### Pressure as a control on the Grüneisen parameter of SiO2 (rutile)

For SiO2 (rutile), the question is which pressure yields a Grüneisen parameter of 1.17 within 0.01. Calculations with PBEsol, carried out in Quantum ESPRESSO, provide the answer. Calculations are available only at the following settings: 0, 4, 8 and 16 GPa.

Starting at 0 GPa, the result is 1.22. Starting from an end setting, the search obtained a value above the target, so only settings on the opposite side remain under consideration. Of these, 4 GPa is taken next and gives 1.17. The value falls within the tolerance, and the search stops here, having used two runs.